## Finding the strain along [0001] under uniaxial stress that brings InCuO2 (P6_3/mmc) to a chosen maximum zone-centre phonon frequency without LO shift

At which strain along [0001] under uniaxial stress does the maximum zone-centre phonon frequency without LO shift of InCuO2 (P6_3/mmc) reach 694.7 cm⁻¹, within 2.0 cm⁻¹? Calculations with PBEsol in Quantum ESPRESSO answer this. Each candidate setting must come from this list: 0, +1, +2 and +3 %.

A first calculation at 0 % yields 709.0 cm⁻¹.
The search starts at an extreme setting, and the value there is too high. That leaves only one direction to go. Setting +2 % comes next and yields 679.5 cm⁻¹.
A linear estimate places the target around +1.0 %. We take the nearest setting, +1 %, and obtain 694.7 cm⁻¹.
This result lies close enough to the target of 694.7 cm⁻¹, and the search ends after three runs.